Calculations with VASP 6.6.1 at the PBEsol level are used to find the biaxial strain in the (001) plane at which HfTiO4 (I-4m2) has a band gap of 2.462 eV ± 0.020 eV. No runs are provided outside the set -2.4, -1.6, -0.8 and 0 %.

Run 1: 0 %, result 2.252 eV. The search started at an end of the setting range. That run gave a value below the target, so the remaining candidates all lie on one side of it. -1.6 % is next and gives 2.415 eV.

Fitting a straight line to the last two results puts the target near -2.06 %. The run at -2.4 %, the closest available setting, gives 2.507 eV. Between -2.4 % and -1.6 %, which are neighbours in the set of settings, the result crosses 2.462 eV without coming within the tolerance. Closest: -2.4 %, 2.507 eV. Estimated position of 2.462 eV by linear interpolation: about -2.01 %.